Finding the pressure at which WSbI (P-6m2) reaches the wanted lattice parameter a

To see where the lattice parameter a of WSbI (P-6m2) comes to 3.3559 Å within 0.0020 Å, I varied the pressure and calculated each case with rev-vdW-DF2 in Quantum ESPRESSO. I can't choose the setting freely. The runs can be done at 0, 1.5, 3 and 4.5 GPa and at no other values.

I began with 4.5 GPa, which gave 3.3237 Å.

The last result was too low, and since pressure usually shortens the lattice parameters, 1.5 GPa was the sensible next setting. That run gave 3.3553 Å.

Close enough to the target, so I stopped here.